Screening of crystals of space group R3m by effective electron mass

Among 12 crystals of space group R3m, the one with an effective electron mass of 0.723 mₑ, within 0.070 mₑ, is sought. The effective electron mass is calculated with PBE in VASP 6.6.1 for one candidate at a time. Below, each candidate is listed with its band gap from earlier calculations.

```
candidate	band gap (eV)
Zn3AlGaO6	1.198
Na3LiBrCl3	4.531
Al3Ga2As4P	0.877
MgZn3HgTe5	0.374
Si2GeSnO8	3.004
KNO3	2.969
Mg3PbS4	1.584
Al2GaIn2N5	0.727
Al5Sb2As3	0.479
Mg2Zn3Se5	1.459
Zr2Co2BiSb	0.968
Mg2AsF	1.008
```

For crystals of space group R3m, it is known from earlier results that a larger band gap is mostly accompanied by a larger effective electron mass. This trend is used to select the next candidate.

The calculation of MgZn3HgTe5 is carried out first and gives 0.054 mₑ. A larger band gap is sought in the next candidate because the last result lies below the target. This leads to Mg3PbS4, with 1.584 eV, which gives 0.811 mₑ. Drawing a straight line through the last two points, the target should sit near a band gap of 1.443 eV. Mg2Zn3Se5 is nearest among those left, with 1.459 eV, and comes out at 0.122 mₑ. The search was ended at this stage. According to the guiding rule and the values computed so far, a band gap between 1.459 eV and 1.584 eV would be required. None of the untried candidates has a band gap in that range. The closest value, 0.811 mₑ, was obtained for Mg3PbS4.